Using revPBE in Quantum ESPRESSO 7.5, the electron affinity is calculated for candidates from a set of 11 films with (11-20) faces, one after another, until one reaches 3.70 eV within 0.05 eV. The atomic positions and cell shapes were optimized in advance with another method, PBEsol.

Earlier calculations give the band gap of each candidate, as listed in the following table.

```
candidate          crystal structure                    film  band gap (eV)
CdHgS2(11-20)                      –   8 Å, S at the surface           1.44
SnPbTeSe(11-20)                  R3m                   8.7 Å           0.80
ZnHgSe2(11-20)                  P3m1                   8.3 Å           1.31
MgCdSeS(11-20)                  P3m1                   8.3 Å           2.47
GaSb(11-20)                 wurtzite                   8.6 Å           0.98
InBP2(11-20)                     R3m                   9.1 Å           0.30
B2PN(11-20)                      R3m                   8.7 Å           0.24
CdHgSeS(11-20)                     –  8 Å, Se at the surface           1.40
Mg2Zn2SeS3(11-20)               P3m1                   9.8 Å           2.68
KLuF4(11-20)                    R-3m                   7.8 Å           6.53
CdHgTeS(11-20)                     –  8 Å, Te at the surface           1.50
```

Earlier results for films with (11-20) faces show that those with a larger band gap mostly have a smaller electron affinity. This guides the choice of candidates.

The first calculation is made for ZnHgSe2(11-20) and yields 4.20 eV. Since the result is above the target, a crystal with a larger band gap is chosen next. This is MgCdSeS(11-20), whose band gap is 2.47 eV, and its result is 3.69 eV. That result is within the tolerance, so this is the crystal that was sought.